### Screening crystals of space group P-6m2 that contain nitrogen for a target effective hole mass

The search covers 10 crystals of space group P-6m2 that contain nitrogen, and ends when a candidate with an effective hole mass of 0.29 mₑ, within 0.01 mₑ, is found. Each r2SCAN calculation is done in VASP.

The candidates and their minimum direct gap, taken from earlier calculations, are shown below.

```
candidate  minimum direct gap (eV)
Sc2ZrS2N2                      1.1
Sc5InN6                        1.8
Y5GaN6                         1.4
Al5GaN6                        3.2
La2ZrS2N2                      0.6
La2HfS2N2                      0.4
La2HfN2O2                      1.8
Al2GaInN4                      2.1
Sc5GaN6                        1.9
InAlN2                         1.8
```

Earlier results for crystals of space group P-6m2 that contain nitrogen show that those with a larger minimum direct gap mostly have a larger effective hole mass, which guides the choice of candidate.

1. First, Sc5InN6 is calculated: 0.33 mₑ.
2. The value is above the target. The next candidate has a smaller minimum direct gap: Sc2ZrS2N2, at 1.1 eV, which gives 0.28 mₑ.

This crystal is therefore the one that was looked for, and no further candidates need checking.